This section reports on a search among 11 crystals of space group I4/mmm for one with an elastic constant C11 of 496 GPa, with a tolerance of 20 GPa. Each candidate is calculated in turn with r2SCAN in the unnamed plane-wave code. Earlier calculations give the following values of the volume per atom for the candidates.

```
candidate  volume per atom (Å³)
Rb5Ca2As3                  36.2
Ti2MoCN2                    9.8
Al3Ag                      16.5
TiCo2Si2                   12.6
AlCu5Au2                   13.3
Nb2W3                      16.6
Ba8Sb4H2O                  34.4
HfTaGe                     18.2
Zr3CN2                     12.4
BaO2                       16.6
Ta3NbC4                    11.1
```

For crystals of space group I4/mmm, a larger volume per atom has mostly been accompanied by a lower elastic constant C11 in earlier results. This relation is used to direct the search.

The search started from TiCo2Si2, for which the calculated elastic constant C11 is 309 GPa. Since the value falls short of the target, the next candidate was chosen with a smaller volume per atom. This is Ti2MoCN2, at 9.8 Å³, and the result was 591 GPa. From a linear estimate through the last two points, a volume per atom of about 10.7 Å³ is expected to meet the target. Ta3NbC4, with 11.1 Å³, lies closest, and it gave 749 GPa. The result for Ta3NbC4 moved away from the target, contrary to the rule of thumb, which indicates that volume per atom is not the only factor. The search continues. As the value is too high, the search moved to a larger volume per atom, taking Zr3CN2 (12.4 Å³). The outcome was 482 GPa. This identifies the crystal sought, and no further candidates need to be examined.